## Finding the biaxial strain in the (001) plane at which FeCo3 (Pmm2) reaches a target volume per atom

The task is to tune the biaxial strain in the (001) plane for FeCo3 (Pmm2) until its volume per atom is 11.275 Å³, give or take 0.010 Å³. Each run is an EAM calculation in LAMMPS. Only -1, -0.5, 0, +0.5 and +1 % can be used as settings.

The search begins at 0 %, where the value is 11.181 Å³. So far the value is too low. Physics helps here: stretching a crystal usually gives it more volume. The next run therefore uses +0.5 % and gives 11.228 Å³. The linear estimate from the last two runs is about +1.00 %. We take +1 %, the closest available setting. The result is 11.276 Å³. This meets the target of 11.275 Å³. The search took three runs.